The question is at which share of P replaced by Sb the mean nearest-neighbour distance of BP (zinc blende) reaches 2.02 Å, within 0.01 Å, and PET-OMAD-S calculations in UPET 0.3.1 are used to find it. The calculations can only be done at 0, 25, 50, 75 and 100 %, not at values in between.

The search begins at 75 %, which gives 2.10 Å. That is too high, and since a single run does not show which way to go, a second run was made at 25 %, giving 2.01 Å.

That meets the target within the tolerance, so we can stop here. Interpolated from the runs, exactly 2.02 Å corresponds to around 30.6 %.